Using PET-OMat-S+D3(BJ) as run in UPET 0.3.1, calculations are performed for YScGaN3 (P3m1) at several values of the biaxial strain in the (0001) plane until its strain normal to the plane lies within 0.1 % of 0.7 %. Only the settings -1.5, -0.75, +0.75 and +1.5 % are available for the runs.

The initial run is made at +0.75 % and gives -0.4 %. A crystal that is stretched in a plane usually gets thinner across it, as is known from physics. With the current value too low, this fixes the side on which the next setting lies, and -1.5 % was therefore run. Its result was 0.8 %. This meets the target: at -1.5 % the result is 0.8 %, close enough to 0.7 %. The search took two runs.